Task for AlCl3 (C2/m): tune the biaxial strain in the (001) plane until the in-plane stress hits 1.833 GPa, within 0.200 GPa. All runs use revPBE+D3(BJ) in CP2K 2026.2. The setup allows runs at -2, -1, +1 and +2 % and at no other settings.

We begin with -1 %, which yields -1.099 GPa.

The current value is too low. Because more stretching needs more tensile stress, the search continues with +1 % and gets 1.005 GPa.

A straight line through the last two runs reaches the target at about +1.8 %. The nearest available setting is +2 %, and it gives 1.924 GPa.

The result falls within the tolerance, and the search ends.